The goal is a mean nearest-neighbour distance of 2.477 Å for Ga2In2SbP3 (Amm2), within 0.002 Å. We vary the biaxial strain in the (010) plane and calculate each setting with PBEsol in VASP. We can run the calculations only at 0, +1, +2 and +3 %.

At 0 %, the first calculation yields 2.463 Å. With the value too low, we turn to +1 %, because stretching a crystal usually moves its atoms apart. This run gives 2.473 Å. The last step goes the right way but not far enough, so we continue to +2 %. It gives 2.483 Å. We find no setting that hits 2.477 Å. The results for +1 % and +2 % sit on either side of it, both outside the tolerance. Of the two, +1 % is closer, with 2.473 Å. A straight line through both results crosses 2.477 Å near +1.4 %.